The aim is to locate the strain along [100] under uniaxial stress for which the band gap of Al2GaN3 (I4/mmm) comes to 2.543 eV within 0.003 eV, using rev-vdW-DF2 in VASP. Before these calculations, all structures had been relaxed with PBEsol. We can run the calculation at 0, +1, +2 and +3 % and at no other setting.

The search begins at 0 %, which gives 2.551 eV.
The first run used the setting at the very end of the range, and its result was too high, so the search continued with the settings on the only side left, beginning with +1 %. It gave 2.550 eV.
Continuing in the same direction to +2 %, since the previous step did not go far enough, gives 2.542 eV.
This is close enough to the target of 2.543 eV, and the search ends after three runs.